### The elastic constant C11 of crystals of space group I4/mmm and the choice of one crystal to match a target

The target was an elastic constant C11 of 103.58 GPa, with a tolerance of 10.00 GPa, and the candidates were 11 crystals of space group I4/mmm. Each run used PET-MAD-S 1.6 in UPET 0.3.1 and covered a single candidate. Earlier calculations had given the volume per atom for every candidate. These values are collected in the following table.

```
candidate  volume per atom (Å³)
Ta3Pd2                     16.7
BaRh2Sb2                   25.2
Rb2CdI4                    45.9
Ti3VC4                      9.9
Sc2InN3                    11.8
Nb7V                       17.7
Cu2Sn                      15.6
Sc3GaN4                    10.9
LaYSi                      27.8
K2Na3Br5                   30.4
Bi2SeO2                    18.6
```

Earlier data on crystals of space group I4/mmm showed a larger volume per atom mostly paired with a lower elastic constant C11. The next candidate was chosen with this in mind. For the first candidate, Ti3VC4, the calculation gave 523.32 GPa. The last value exceeded the target, so K2Na3Br5, with its larger volume per atom of 30.4 Å³, was calculated next, giving 32.45 GPa. Treating the last two results as lying on a straight line suggested a volume per atom of about 27.4 Å³, so LaYSi, with 27.8 Å³, was calculated next, yielding 103.87 GPa. The value was close enough to 103.58 GPa, and the search stopped with this crystal.